Adjusting thickness of a film with (100) faces to reach a target work function in ZrTiSi2 (Pmn2_1)

This search looks for the thickness of a film with (100) faces that brings the work function of ZrTiSi2 (Pmn2_1) to 3.77 eV within 0.01 eV. All runs use PBEsol in the unnamed code. The available settings are 3.7, 5.5, 7.4 and 9.2 Å, and runs at settings in between are not possible.

Starting at 5.5 Å, the calculation gives 3.92 eV. That is too high, and one run does not show which way to go, so a second run follows at 7.4 Å. It gives 3.77 eV. The search is complete after two runs, since the value meets the tolerance.